The task is to find, among 12 crystals that contain indium, one whose mean nearest-neighbour distance is 3.062 Å within 0.030 Å. The mean nearest-neighbour distance comes from PBEsol+SOC calculations in VASP 6.6.1, run for one candidate at a time.

Here is the mean atomic mass for all candidates, which was known beforehand.

```
candidate	mean atomic mass (u)
LiIn (R-3m)	60.88
Mg3InC (Pm-3m)	39.95
InTe (rock salt)	121.21
InAs (zinc blende)	94.87
InPd (CsCl type)	110.62
InBi2 (P6/mmm)	177.59
LiIn2Ru (Heusler)	84.41
LiIn (CsCl type)	60.88
Sc3InC (Pm-3m)	52.34
InP (zinc blende)	72.90
Ti3InC (Pm-3m)	54.09
LiIn (Fd-3m)	60.88
```

In earlier results for crystals that contain indium, the mean atomic mass and the mean nearest-neighbour distance mostly rise together. A higher mean atomic mass therefore points to a larger mean nearest-neighbour distance, and that guides the choice.

For Mg3InC, the first candidate, the result is 2.411 Å. The result is below the target, so I moved to a crystal with a higher mean atomic mass, namely InTe at 121.21 u. It gives 3.082 Å. That matches the target within the tolerance, so the search stops with this crystal.